**Which of the crystals of space group I4/mmm has the desired volume per atom?**

The aim was to find, among 10 crystals of space group I4/mmm, a crystal whose volume per atom is 14.43 Å³ to within 0.80 Å³. Each candidate was calculated separately using r2SCAN in VASP 6.6.1. Each candidate's mean atomic mass, which was available beforehand, is given below.

| candidate | mean atomic mass (u) |
|---|---|
| Pb3Te2S | 151.48 |
| Y2ScInN4 | 49.20 |
| Rh2IrSn | 129.19 |
| Lu5YAl2N2 | 104.57 |
| Cs2Pb2I5Br | 139.46 |
| BaTa2Bi2O9 | 75.80 |
| Sr3Mo2O7 | 47.23 |
| SrMnPb2 | 139.24 |
| ZnSn4Se5 | 93.51 |
| Sr3Hf2O7 | 60.99 |

As a guide, earlier results for crystals of space group I4/mmm suggest that a higher mean atomic mass usually goes with a larger volume per atom, and candidates are chosen on that basis.

Starting with Pb3Te2S, the result is 32.28 Å³.

The value is too high. Moving to a lower mean atomic mass, the next candidate was ZnSn4Se5, with 93.51 u, and it gave 26.85 Å³.

Since the result is above the target, I chose a crystal with a lower mean atomic mass, namely Y2ScInN4 (49.20 u), which gave 13.47 Å³.

The value is too low. Moving to a higher mean atomic mass, the next candidate was Sr3Hf2O7, with 60.99 u, and it gave 14.60 Å³.

This is the crystal in question, and the search ends after four runs.